Target: a birefringence of -0.081 (tolerance 0.001) for Mg2SiGeO6 (R3), adjusted through the biaxial strain in the (0001) plane. Method: LDA, VASP. Calculations are available only at 0, +0.5, +1 and +1.5 %.

At 0 %, the first calculation yields -0.075.

A value that is too high at the very end of the range leaves only the settings on one side to be tried, and the search accordingly moved to +0.5 %, where the result was -0.080.

This meets the target within the tolerance, so the search terminates.